Problem: find the share of Si replaced by Ge for which the lattice parameter a of CdSiAsP (Cc) is 8.3769 Å, within 0.0060 Å. Method: calculations with SevenNet-l3i5, carried out in SevenNet. Calculations can only be carried out at the following settings: 0, 25, 50, 75 and 100 %.

At 50 %, the first calculation gives 8.3472 Å. This is too low, and a single run does not show which way to go, so a second run is made at 100 %. It gives 8.4091 Å. A linear estimate based on the last two runs gives about 74 %. Running at the nearest setting, 75 %, yields 8.3803 Å. The result at 75 %, 8.3803 Å, lies close enough to 8.3769 Å. The search ends here.